# Screening crystals of space group R-3m that contain fluorine by band gap

Task: pick out, from 10 crystals of space group R-3m that contain fluorine, one with a band gap of 2.390 eV (within 0.300 eV). The band gap comes from PBEsol runs in VASP, one crystal per run. The table shows the formation energy for every candidate, taken from earlier calculations.

| candidate | formation energy (eV/atom) |
|---|---|
| ZnPtF6 | -1.608 |
| BaAgF6 | -2.059 |
| LiHF2 | -2.379 |
| Rb4AsF | -0.936 |
| CsYF4 | -3.696 |
| BaCuCl2F2 | -1.699 |
| AlGaAg6F12 | -1.694 |
| KHF2 | -2.334 |
| AgHF2 | -1.275 |
| BaHgCl2F2 | -1.894 |

Among crystals of space group R-3m that contain fluorine, a higher formation energy mostly goes with a smaller band gap. We use this to choose the next candidate.

CsYF4 comes first. Its band gap is 6.889 eV. A higher formation energy should bring the value down. So we try LiHF2, at -2.379 eV/atom. The result is 8.120 eV. Against the rule of thumb, LiHF2 takes us further from the target. The formation energy is clearly not the only factor. We keep going. A higher formation energy should bring the value down. So we try AgHF2, at -1.275 eV/atom. The result is 1.407 eV. The last two results, joined by a straight line, point to a formation energy of roughly -1.437 eV/atom. Next: ZnPtF6 (-1.608 eV/atom), result 2.484 eV. The search ends here. This crystal is the one.